Search over strain along [0001] under uniaxial stress for a target volume per atom in Cr3Fe3Sn2 (P-6m2)

The question for this part of the work was at what strain along [0001] under uniaxial stress the volume per atom of Cr3Fe3Sn2 (P-6m2) comes to 14.37 Å³, within 0.01 Å³. We answered it with PBE calculations in VASP. The calculations could only be carried out at -2, -1, 0, +1 and +2 %, so the answer has to be read from these settings.

The first run, at -2 %, gave 14.12 Å³. The value obtained so far was too low, and since stretching a crystal usually gives it more volume, the search moved to 0 %, which gave 14.24 Å³. From a linear estimate based on the last two runs we expected the target at about +2.2 %, so we ran at +2 %, the closest setting available, and obtained 14.37 Å³. Since this is within the tolerance, the search was complete.